# Selection of a crystal by maximum zone-centre phonon frequency without LO shift from crystals that contain lanthanum

Which of 10 crystals that contain lanthanum comes to a maximum zone-centre phonon frequency without LO shift of 374.76 cm⁻¹, within 20.00 cm⁻¹, was determined through successive PET-OMAD-S calculations in UPET 0.3.1, one candidate per run.

The mean nearest-neighbour distance of each candidate is known from earlier calculations and is listed in the following table.

| candidate | structure | mean nearest-neighbour distance (Å) |
|---|---|---|
| La4AlAgSn2 | C2/m | 3.0466 |
| LaRh3B | Pm-3m | 2.2943 |
| LaSc4InN6 | C2/m | 2.1814 |
| LaLuRu6Si4 | P6/mmm | 2.5311 |
| KLaAl2As2 | Pm | 2.7423 |
| La2Pd3Pt3 | P-4m2 | 2.9256 |
| LaY3Pt4Bi4 | Cm | 2.8593 |
| La2WS6 | R-3 | 2.4780 |
| LaCo2Si2 | I4/mmm | 2.4249 |
| La3Mo2N3O4 | Immm | 2.1310 |

Among crystals that contain lanthanum, a larger mean nearest-neighbour distance has in earlier results mostly gone with a lower maximum zone-centre phonon frequency without LO shift, which served as a guide in choosing the next candidate. A calculation for LaY3Pt4Bi4, the first candidate, yields 173.76 cm⁻¹. This is too low, so a crystal with a smaller mean nearest-neighbour distance is taken next: La2WS6, with a mean nearest-neighbour distance of 2.4780 Å. It gives 367.36 cm⁻¹. Its result meets the target of 374.76 cm⁻¹ within the tolerance, which identifies it as the crystal sought.